### Finding a crystal with the wanted density among crystals of three elements

I looked for a crystal among 14 crystals of three elements with a density of 5.78 g/cm³, give or take 0.30 g/cm³. Each candidate was calculated in turn with PET-OMAD-S in UPET. This table gives the mean atomic mass of each candidate, known before the search.

| candidate | mean atomic mass (u) |
|---|---|
| Al4RuMo (Cmmm) | 50.82 |
| YAl3N4 (Pmmm) | 28.23 |
| ZrTaC2 (P4/nmm) | 74.05 |
| Ga2In3P5 (I-4m2) | 63.88 |
| WAsO4 (I4_1/a) | 53.79 |
| Zr4AlSn (P-6m2) | 85.10 |
| KScO2 (R-3m) | 29.01 |
| Mg5ZnO6 (C2/m) | 23.57 |
| Al4SbP3 (P-43m) | 40.33 |
| LaAl2B (P6_222) | 50.92 |
| CuAuSn2 (P-3m1) | 124.48 |
| GeBi2Te4 (I-4m2) | 143.00 |
| In2SbAs3 (P-6m2) | 96.03 |
| VGaS4 (Cmmm) | 41.48 |

For crystals of three elements, earlier results point to a pattern: a higher mean atomic mass usually comes with a higher density. That is what I went by here.

I started with Mg5ZnO6, which gives 4.15 g/cm³.

Too low. I moved to Al4RuMo, whose mean atomic mass is higher at 50.82 u, and got 5.88 g/cm³.

That matches the target of 5.78 g/cm³ within the tolerance, so this crystal is the one, found after two runs.